Question: at which biaxial strain in the (001) plane does the density of AlIn2SbAs2 (I-4m2) reach 5.003 g/cm³, within 0.008 g/cm³? Calculations with PBE in VASP 6.6.1 are used to answer it. Runs are possible only at the following settings: -3, -2, -1 and 0 %.

Starting point: 0 %, with a result of 4.959 g/cm³. The current value is too low. Since stretching a crystal usually lowers its density, the next run moves to −2 %, which gives 5.058 g/cm³.

The last two runs define a straight line that meets the target at about −0.9 %. At −1 %, the nearest setting available, the result is 5.007 g/cm³. The value is within the tolerance. The search ends.

The table below lists all runs described above in the order in which they were carried out.

```
strain (%)  density (g/cm³)
0                     4.959
−2                    5.058
−1                    5.007
```